Selecting from crystals of three elements by effective hole mass

The task is to find, among 13 crystals of three elements, a crystal whose effective hole mass is 1.25 mₑ, within 0.06 mₑ. Each candidate is calculated in turn with r2SCAN as implemented in VASP.

Values of the minimum direct gap are already available for all candidates from earlier calculations and are summarized in the following table.

| candidate | structure | minimum direct gap (eV) |
|---|---|---|
| KAgCl2 | P-3m1 | 3.25 |
| LiInC | P6_3/mmc | 0.35 |
| AlB2P3 | I-4m2 | 0.99 |
| LiTaN2 | R-3m | 2.21 |
| BiPO4 | Cmcm | 4.63 |
| Sc2GaN3 | I4/mmm | 0.91 |
| Na2CO3 | C2/m | 4.96 |
| Ta2ZnO6 | P4_2/mnm | 3.39 |
| HfTiS4 | Pc | 0.86 |
| ScAuTe2 | R-3m | 1.02 |
| YSc2N3 | P2_1/m | 0.42 |
| K2As4S7 | C2/c | 2.16 |
| ScInS2 | R-3m | 1.55 |

Earlier results for crystals of three elements show a tendency for the effective hole mass to be larger when the minimum direct gap is larger. This is used to guide the selection. For ScAuTe2, the first candidate, the effective hole mass comes out as 0.26 mₑ. With the result below the target, we continue with KAgCl2, whose minimum direct gap is larger at 3.25 eV. It gives 1.62 mₑ. From the last two results, a linear estimate suggests a minimum direct gap of about 2.64 eV. We therefore calculate LiTaN2, whose minimum direct gap of 2.21 eV is the closest left, and obtain 0.37 mₑ. The search ends here without a match for the target of 1.25 mₑ. The results obtained so far, read alongside the guiding rule, indicate that the wanted crystal should have a minimum direct gap between 2.21 eV and 3.25 eV. No candidate that remains untried has a minimum direct gap in this interval. Of the crystals computed, KAgCl2 came closest, with a value of 1.62 mₑ.